The question for AlAgTe2 (I-42d) is at which thickness of a film with (110) faces its minimum direct gap reaches 1.538 eV, within 0.020 eV. I am answering it with LDA calculations in the unnamed code. For this question I am limited to the settings 6.6, 8.8, 11 and 13.2 Å, and I cannot place runs between them.

At 6.6 Å I get 0.638 eV. First run: extreme setting, value too low. Remaining settings lie on one side. Run at 11 Å gives 1.490 eV. The result is still short of the target, so I went further, to 13.2 Å. The result there is 1.548 eV. With that, the target of 1.538 eV is met within the tolerance, after three runs in total.